On the biaxial strain in the (110) plane required for a given Fermi velocity of LuH2 (fluorite)

I searched for the biaxial strain in the (110) plane that gives LuH2 (fluorite) a Fermi velocity of 7.04 ×10⁵ m/s, accepting a deviation of 0.01 ×10⁵ m/s. All runs used LDA with FLEUR. These values refer to structures relaxed beforehand with r2SCAN. It should be said that the calculations are restricted to -0.75, 0, +0.75 and +1.5 %.

At 0 %, the calculation gives 7.02 ×10⁵ m/s.

The value is below the target. Since one point does not indicate the direction, I tried -0.75 % next, which gave 7.04 ×10⁵ m/s. This meets the target within the tolerance. The search is complete after two runs.